At what pressure does the lattice parameter a of LiAl (Fd-3m) reach 5.92 Å, within 0.03 Å? Calculations with r2SCAN in the unnamed plane-wave code are used to answer this. The available runs are limited to the settings 0, 5, 10, 15 and 20 GPa.

The first calculation, at 0 GPa, yields 6.34 Å. Given that pressure usually shortens the lattice parameters, a value that is too high points towards 5 GPa. The run at that setting gives 6.17 Å.

The last step went the right way but not far enough, so the next run is at 10 GPa, further on. It gives 6.04 Å. The straight line through the two most recent results meets the target at about 14.6 GPa. The nearest possible setting is 15 GPa, and it gives 5.93 Å. That result lies within the tolerance, and the search is complete.